Searching among crystals of space group P4/mmm for a target Young's modulus

Here the question was which of 11 crystals of space group P4/mmm reaches a Young's modulus of 78 GPa, to within 10 GPa. The candidates were done one after another with SevenNet-l3i5 in SevenNet.

Previous calculations provide the mean nearest-neighbour distance of all candidates, as follows:

```
candidate  mean nearest-neighbour distance (Å)
NaAu2N                                   2.173
SnPb3Te3S                                3.106
Ba2TaCoO6                                2.161
GaAlN2                                   2.089
NaLaHf2O6                                2.209
Cr2FeRuN                                 2.051
TiVCN                                    2.090
Na2BrCl                                  2.935
Cs2HgPBr6                                2.933
ScAlAs2                                  2.701
Al8NiCuW2                                2.564
```

For crystals of space group P4/mmm, earlier results suggest a trend: the mean nearest-neighbour distance and the Young's modulus tend to move in opposite directions, so those with a larger mean nearest-neighbour distance mostly have a lower Young's modulus. This guides which one to pick.

I started with Al8NiCuW2, which gives 130 GPa. Too high, so the next choice is a crystal whose mean nearest-neighbour distance is larger. That is Cs2HgPBr6, at 2.933 Å, and it comes out at 29 GPa. The last two results, joined by a straight line, reach the target at a mean nearest-neighbour distance near 2.754 Å. ScAlAs2 is the nearest remaining candidate, at 2.701 Å, and comes out at 79 GPa. This crystal is the answer, since its result is within the tolerance of the target.